## Strain along [110] under uniaxial stress as a control on the transverse strain of TiNbO4 (I-4m2)

We ask at which strain along [110] under uniaxial stress the transverse strain of TiNbO4 (I-4m2) reaches -0.339 %, within 0.080 %, and answer this with PBEsol calculations in GPAW. Calculations are available only at the following settings: -1.6, -0.8, +0.8 and +1.6 %.

The search opens with a run at -0.8 %, which gives 0.389 %. The current value is too high, and the physics offers a clear guide here: a crystal that is stretched in one direction usually shrinks across it. Following this, the search turns to +1.6 %, where the value is -0.746 %.

The last two runs, joined by a straight line, point to roughly +0.74 %. At +0.8 %, the closest setting available, the value is -0.383 %. That result is close enough to the target, so no further runs are needed. In total the search took three runs.